The biaxial strain in the (111) plane that gives ZnS (zinc blende) a chosen density

The target is a density of 4.153 g/cm³ for ZnS (zinc blende), within 0.010 g/cm³. The setting to vary is biaxial strain in the (111) plane. Each run uses WC in SIESTA. The settings at which a calculation may be performed are restricted to -2, -1, 0, +1 and +2 %.

The first run is at 0 %. It gives 4.100 g/cm³.

So far the result was too low. It is known that stretching a crystal usually lowers its density. That pointed to -2 % as the next setting. The run gave 4.213 g/cm³.

A straight line through the last two runs reaches the target at about -0.9 %. The nearest available setting is -1 %. It gives 4.156 g/cm³.

The result 4.156 g/cm³ at -1 % is close enough to 4.153 g/cm³. It took three runs to get there.